# Finding the biaxial strain in the (100) plane that gives Ga2AsP (P-4m2) the wanted density

Our question is this: which biaxial strain in the (100) plane brings the density of Ga2AsP (P-4m2) to 4.33 g/cm³, to within 0.01 g/cm³? To find out, we run calculations with GFN1-xTB in tblite 0.8.0. Only the settings -1, 0, +1 and +2 % can be used for the runs, so we have to pick from this list.

For a start, we try 0 %, which gives 4.39 g/cm³.

So far the value is too high. Here some physics helps: stretching a crystal usually lowers its density. Following that, we try +1 % and get 4.33 g/cm³. That is close enough to the target of 4.33 g/cm³, so the search stops here after two runs.